**Worked example: searching crystals of three elements for a given maximum zone-centre phonon frequency without LO shift**

Suppose a maximum zone-centre phonon frequency without LO shift of 516 cm⁻¹ is required, within 20 cm⁻¹. Which of 11 crystals of three elements provides it? We calculate candidates one at a time, using UPET with PET-OMat-S.

For each candidate, the volume per atom from earlier calculations is listed here.

| candidate | volume per atom (Å³) |
|---|---|
| HfFePd6 (P4/mmm) | 15.4 |
| Sc2AsN (P3m1) | 20.3 |
| Mn2PdPt (Pmmm) | 15.1 |
| Cu5AuCl6 (R3) | 20.6 |
| Co6SiGe (P4/mmm) | 11.0 |
| VSiGe (I4mm) | 13.9 |
| In2Cu3Ag (P3m1) | 17.4 |
| HfSi2C3 (I-4m2) | 12.3 |
| CdPb4Se5 (I4/mmm) | 28.9 |
| Hf5C2N3 (I4/mmm) | 12.0 |
| Nb3Co12W (P4/mmm) | 12.0 |

Since earlier results for crystals of three elements show that a larger volume per atom mostly comes with a lower maximum zone-centre phonon frequency without LO shift, the volume per atom serves as a guide.

1. We begin with CdPb4Se5 and obtain 162 cm⁻¹.
2. As the value falls short of the target, the next candidate should have a smaller volume per atom. This is Sc2AsN, at 20.3 Å³, which gives 515 cm⁻¹.

Since this crystal meets the target, the search is complete after two runs.